Worked example: choosing from crystals of space group Cmme that contain selenium by formation energy

Worked exercise: from a list of 8 crystals of space group Cmme that contain selenium, identify one with a formation energy of -0.809 eV/atom, give or take 0.020 eV/atom. The calculations use PET-OMat-S in UPET and are done one by one. The table below gives the mean nearest-neighbour distance of each candidate, taken from earlier calculations.

| candidate | mean nearest-neighbour distance (Å) |
|---|---|
| Li3TlSe2 | 2.52 |
| Li3AuSe2 | 2.40 |
| ScGeSbSe4 | 2.77 |
| Li3AgSe2 | 2.41 |
| NaLi3Se2 | 2.45 |
| HgSnSe | 2.85 |
| LiSbSe2 | 2.82 |
| CdSnSe | 2.88 |

We are guided by earlier results for crystals of space group Cmme that contain selenium: within this group, a larger mean nearest-neighbour distance mostly goes with a higher formation energy.

1. The search opens with Li3AgSe2, which gives -0.741 eV/atom.
2. The result is above the target. The next candidate should have a smaller mean nearest-neighbour distance, and Li3AuSe2, at 2.40 Å, gives -0.805 eV/atom.

This is the crystal we were looking for, so the search ends here.